We seek the biaxial strain in the (001) plane at which the minimum direct gap of ZnSnP2 (I-42d) comes to 0.937 eV, within 0.010 eV. Each run is a calculation with SCAN+rVV10 in VASP 6.6.1. The calculations start from structures relaxed with another method, PBEsol. Runs are possible at -1, 0, +1 and +2 % and at no other setting.

We begin at 0 %. The result is 1.140 eV. The value exceeds the target. To learn the direction, we try −1 %, which gives 1.141 eV.

The value moved away from the target. We therefore turn to +1 %, on the other side, which yields 1.048 eV. The last step went the right way but not far enough. The next run, further on at +2 %, gives 0.940 eV. This lies within the tolerance. The search ends here.

The runs discussed so far are summarised in the table below, in the sequence in which they were performed.

```
strain (%)  minimum direct gap (eV)
0                             1.140
−1                            1.141
1                             1.048
2                             0.940
```